# Tuning the in-plane stress of SiGe2Sn (P3m1) by biaxial strain in the (0001) plane

Exercise: at which biaxial strain in the (0001) plane does the in-plane stress of SiGe2Sn (P3m1) reach 2.780 GPa, within 0.300 GPa? We answer this with PET-MAD-S 1.6 calculations in UPET. Consider only -2, -1, +1 and +2 %, since runs at any other setting are not possible here.

The run at +1 % returns 1.350 GPa.

The current result is too low. It is known that more stretching needs more tensile stress. The search therefore moves to +2 %, which gives 2.615 GPa. Since this agrees with the target 2.780 GPa within the tolerance, the search stops here.